Our question is which of 10 crystals of three elements has a mean nearest-neighbour distance equal to 2.630 Å, within a tolerance of 0.060 Å. We answer it by calculating one candidate at a time, with PET-OMat-S+D3(BJ) in UPET.

The following table lists the known mean atomic mass of each crystal.

```json
[
  {"candidate": "Sn5Se2S8", "structure": "P-3m1", "mean atomic mass (u)": 67},
  {"candidate": "H4SeC7", "structure": "Pbca", "mean atomic mass (u)": 14},
  {"candidate": "Ga3InN4", "structure": "P-4m2", "mean atomic mass (u)": 48},
  {"candidate": "InHO2", "structure": "Pmn2_1", "mean atomic mass (u)": 37},
  {"candidate": "Mg2SiO4", "structure": "Pnma", "mean atomic mass (u)": 20},
  {"candidate": "Al5Ga2As7", "structure": "C2", "mean atomic mass (u)": 57},
  {"candidate": "Sc3In2N5", "structure": "I4/mmm", "mean atomic mass (u)": 43},
  {"candidate": "Cd2HgSe3", "structure": "P3m1", "mean atomic mass (u)": 110},
  {"candidate": "Sr3PCl3", "structure": "Pm-3m", "mean atomic mass (u)": 57},
  {"candidate": "BaIF", "structure": "P4/nmm", "mean atomic mass (u)": 94}
]
```

Within crystals of three elements, earlier results show that the mean nearest-neighbour distance is mostly larger when the mean atomic mass is higher. This observation guides the choice that follows.

The first candidate is Sc3In2N5, with a calculated mean nearest-neighbour distance of 2.244 Å.

The result lies below the target. We therefore turn to Al5Ga2As7, which has a higher mean atomic mass of 57 u, and obtain 2.455 Å.

A linear estimate from the last two results suggests a mean atomic mass of roughly 69 u. Among those left, Sn5Se2S8 is the nearest, at 67 u. Its result is 2.607 Å.

This crystal meets the target within the tolerance, which concludes the search.